## Effective electron mass among crystals of space group Fm-3m

The search looks among 9 crystals of space group Fm-3m for one with an effective electron mass of 0.26 mₑ ± 0.01 mₑ. Candidates are calculated one by one with revTPSS in VASP 6.6.1. Earlier calculations already provide the band gap for each candidate. These values are:

| candidate | band gap (eV) |
|---|---|
| K2NbBiO6 | 0.5 |
| Tl3SbBr6 | 1.0 |
| Rb2TaNbO6 | 1.7 |
| Ba2ZrPbO6 | 2.3 |
| CaMoPb2O6 | 1.7 |
| Mg2NbAlO6 | 1.6 |
| Mg6SiTe2C | 0.8 |
| Na2TaNbO6 | 2.0 |
| SrCaSn2O6 | 1.6 |

Within crystals of space group Fm-3m, earlier results link a larger band gap to a larger effective electron mass in most cases. Candidates are chosen with this in mind.

We start with CaMoPb2O6: 0.70 mₑ.

To bring the value down, K2NbBiO6 is chosen for its smaller band gap of 0.5 eV. It yields 0.24 mₑ.

A straight line through the last two results puts the target at a band gap of about 0.6 eV. Of the remaining crystals, Mg6SiTe2C comes nearest (0.8 eV) and gives 0.31 mₑ.

With three runs completed, the results and the guiding rule narrow the band gap of the wanted crystal to the range from 0.5 eV to 0.8 eV. The candidate list contains no untried crystal in this range, so the search ends here. The nearest result was 0.24 mₑ, for K2NbBiO6.